Biaxial strain in the (0001) plane required for a target density in BP (wurtzite)

For BP (wurtzite), the biaxial strain in the (0001) plane is varied until the density is within 0.01 g/cm³ of 2.79 g/cm³. The runs use PBE in SIESTA 5.4.2. No runs can be made at settings other than -2, -1, 0, +1 and +2 %.

The first run, at -1 %, gives 2.94 g/cm³. The next run uses +1 % and gives 2.83 g/cm³. It was chosen because the value so far is too high and stretching a crystal usually lowers its density. Fitting a straight line to the last two results puts the target near +1.7 %. The run is made at +2 %, the nearest available setting, giving 2.78 g/cm³. This meets the target within the tolerance. The search ends after three runs.